**Band gap of K2ZrZnO4 (F-43m) tuned by pressure**

Aim of this series: the pressure giving K2ZrZnO4 (F-43m) a band gap of 1.795 eV within 0.005 eV, found from runs with PBE in VASP. We could run the calculations at 0, 1.5, 3 and 6 GPa, and at no other settings.

A first calculation at 0 GPa gave 1.820 eV. The result of the first run, made at an end of the range of settings, was too high. That left only the settings on one side. 1.5 GPa was tried next and gave 1.795 eV. This result was close enough to the target of 1.795 eV, within the tolerance, and the search was finished.